# The density of Ni3PdSi4 (Pm) as a function of the biaxial strain in the (100) plane

At which biaxial strain in the (100) plane does the density of Ni3PdSi4 (Pm) come to 6.240 g/cm³, within 0.009 g/cm³? This question is answered here with PBE calculations in CP2K. Only the settings -1, 0, +1 and +2 % were available for the runs.

The search begins at +2 %, where the result is 6.158 g/cm³. It is known that stretching a crystal usually lowers its density. As the current value was too low, this pointed towards +1 %, and that run returned 6.234 g/cm³. This value is sufficiently close to the target, and so no further runs were needed.